Screening crystals of space group Cm for a specified mean nearest-neighbour distance

Using SevenNet-l3i5 in SevenNet, we calculate the mean nearest-neighbour distance of 13 crystals of space group Cm one after the other until one reaches 2.53 Å within 0.03 Å.

The following table lists the mean atomic mass of each candidate, which is known beforehand.

\begin{tabular}{lr}
\hline
candidate & mean atomic mass (u) \\
\hline
HfIn2SiO7 & 50 \\
SiGe3Sn2 & 81 \\
LaScTaNbO8 & 49 \\
Si5Ge6Pb & 65 \\
AgSi2P3 & 43 \\
ScAlIn2N4 & 45 \\
ZrTi3Si8 & 38 \\
Si7Ge3 & 41 \\
Zr2HfTiN4 & 58 \\
V2O5 & 26 \\
CuAgGeTe3 & 104 \\
Sc3ZrHf4Si4Ge4 & 84 \\
SiSnC2 & 43 \\
\hline
\end{tabular}

For crystals of space group Cm, previous results indicate that mean atomic mass and mean nearest-neighbour distance mostly rise together, so that a higher mean atomic mass points to a larger mean nearest-neighbour distance. This serves as a guide in the search.

We begin with Sc3ZrHf4Si4Ge4, which gives 2.65 Å. Too high a value calls for a lower mean atomic mass. With 81 u, SiGe3Sn2 fits, and its calculation yields 2.51 Å. This crystal matches the target 2.53 Å and ends the search after two runs.